We looked for a crystal with an elastic constant C33 of 281.44 GPa, within 3.00 GPa, among 12 crystals of space group P-4m2. Each candidate was calculated in turn with PBEsol in VASP.

The mean nearest-neighbour distance of each candidate was known from earlier calculations and is listed in the following table.

```
candidate    mean nearest-neighbour distance (Å)
HfSiC2                                    1.9897
NaZnCuTe2                                 2.7173
Y3GaN4                                    2.1617
Al4AsP3                                   2.3843
AlAgTe2                                   2.6725
TlCuTe2                                   2.6407
CdCoO2                                    2.0014
Ga4AsP3                                   2.3701
In4AsP3                                   2.5607
LiAl3As2Se2                               2.4471
ZnCdTe2                                   2.6846
HgCdTe2                                   2.8153
```

Among crystals of space group P-4m2, a larger mean nearest-neighbour distance had mostly gone with a lower elastic constant C33 in earlier results. The choice of candidates followed this trend.

1. The first crystal calculated was NaZnCuTe2. Its elastic constant C33 came out at 72.24 GPa.
2. As the value was below the target, HfSiC2 was calculated next, having a smaller mean nearest-neighbour distance, 1.9897 Å. It gave 283.47 GPa.

It was thus the crystal that had been looked for, with a result matching the target of 281.44 GPa.